### The density of Ti3Al11W2 (P4mm) as a function of strain along [110] under uniaxial stress, with a search for a target value

For Ti3Al11W2 (P4mm), I want the strain along [110] under uniaxial stress that puts the density at 5.578 g/cm³, within 0.005 g/cm³. The runs use PBEsol in VASP. I could only run the calculations at -2.4, -1.6, -0.8 and 0 %.

At -2.4 %, the first result is 5.612 g/cm³. The last result was too high. Since stretching a crystal usually lowers its density, the target lies toward -0.8 %, and that run gave 5.549 g/cm³. A linear estimate gives about -1.54 %. The nearest setting to that is -1.6 %, where the result is 5.581 g/cm³. It meets the target of 5.578 g/cm³ within the tolerance, so I made no further runs.